Here the search runs over 12 crystals that contain zirconium. The aim is an effective electron mass of 0.90 mₑ, within 0.02 mₑ, and each candidate is calculated separately with PBE+D3(BJ) in VASP.

The table below lists the minimum direct gap of each candidate, as known from earlier calculations.

\begin{tabular}{lrr}
\hline
candidate & structure & minimum direct gap (eV) \\
\hline
ZrIN & R-3m & 1.784 \\
ZrTiN2Cl2 & P2/m & 1.625 \\
Zr5SeS9 & P3m1 & 0.990 \\
Zr3SeS5 & P3m1 & 1.003 \\
ZrPbI2O2 & P4mm & 2.017 \\
ZrHf2Se2S4 & P3m1 & 1.216 \\
ZrHfP2Cl2 & Pm & 1.813 \\
ZrGe2SnO8 & Pmm2 & 0.882 \\
ZrSnSe2S2 & P-3m1 & 0.810 \\
ZrPbN2 & P3m1 & 0.982 \\
ZrCdBr2O2 & P4mm & 1.344 \\
ZrHfN2Cl2 & C2/m & 2.328 \\
\hline
\end{tabular}

In earlier results for crystals that contain zirconium, the crystals whose minimum direct gap is larger mostly have an effective electron mass that is larger. This trend guides the choice.

For Zr3SeS5, the first candidate, the calculation gives an effective electron mass of 0.56 mₑ.

This is too low, so the next candidate should have a larger minimum direct gap: ZrCdBr2O2, with a minimum direct gap of 1.344 eV. It gives 0.41 mₑ.

With ZrCdBr2O2 the value moved the wrong way. The minimum direct gap guides the search, but it does not decide everything, and we carry on. Since the value is too low, the next candidate is ZrPbI2O2, with a larger minimum direct gap of 2.017 eV. Its result is 0.86 mₑ.

Since the value is too low, the next candidate is ZrHfN2Cl2, with a larger minimum direct gap of 2.328 eV. Its result is 0.92 mₑ.

The result meets the target of 0.90 mₑ within the tolerance, and this crystal is the one sought.